### Finding the biaxial strain in the (001) plane that gives SiO2 (C2) a wanted minimum direct gap

We want the minimum direct gap of SiO2 (C2) to be 5.56 eV, within 0.02 eV, and vary the biaxial strain in the (001) plane to get there. The calculations use PBE in GPAW. The available settings are -1, 0, +1 and +2 %. Runs at other values are not possible.

At 0 % the result is 5.67 eV. That is higher than wanted, but from one run the direction is unclear. A run at +2 % gives 5.50 eV. A linear estimate through the two latest runs points to about +1.3 %. Taking the nearest setting, +1 %, we obtain 5.59 eV. Result: no setting found. Between +1 % and +2 % there is no further setting to try, and the target 5.56 eV lies between their results without either being within the tolerance. Closest: +1 %, 5.59 eV. Estimated crossing by a straight line: about +1.3 %.